### Searching calcium-doped crystals for a given maximum gap near the Fermi level

There are 12 calcium-doped crystals to choose from. We look for one with a maximum gap near the Fermi level of 1.72 eV, within 0.10 eV, calculating one candidate at a time with PBE in the unnamed plane-wave code. The change in volume per atom of each candidate has been calculated before. The table that follows reports these results.

| candidate | crystal structure | defect | change in volume (%) |
|---|---|---|---|
| LiC | Immm | Ca-doped, −1% biaxial strain in the (001) plane, cell of 64 atoms | 1.816 |
| LuYSe2F2 | R-3m | Ca-doped, cell of 24 atoms | 0.785 |
| SrZrAg2Te4 | Cmm2 | Ca-doped, cell of 32 atoms | −1.820 |
| LuScSi2O7 | C2 | Ca-doped, cell of 44 atoms | 2.239 |
| Cs3La3Si2I4 | Cc | Ca-doped, cell of 24 atoms | −0.145 |
| MgMnTe2 | P-4m2 | Ca-doped, cell of 32 atoms | 1.598 |
| EuY2Se4 | I-42d | Ca-doped, cell of 28 atoms | 0.389 |
| NaLaO2 | I4_1/amd | Ca-doped, cell of 32 atoms | 1.618 |
| KBa2AsBr2 | P-6m2 | Ca-doped, cell of 24 atoms | −2.141 |
| TlBiTe2 | R-3m | Ca-doped, cell of 28 atoms | −0.977 |
| Sr2NiTeO6 | I4/m | Ca-doped, cell of 50 atoms | −0.528 |
| BaSb2O6 | P-31m | Ca-doped, cell of 54 atoms | −2.146 |

In earlier results for calcium-doped crystals, the change in volume per atom and the maximum gap near the Fermi level mostly rise together, so a larger change in volume per atom points to a larger maximum gap near the Fermi level. This rule informs the choice. We begin with Ca-doped Cs3La3Si2I4, which gives 0.57 eV. The next candidate, Ca-doped MgMnTe2, has a larger change in volume per atom of 1.598 %, since the last result was too low. It gives 1.74 eV. The result falls within the tolerance around the target. This crystal is therefore the one looked for, found after two runs.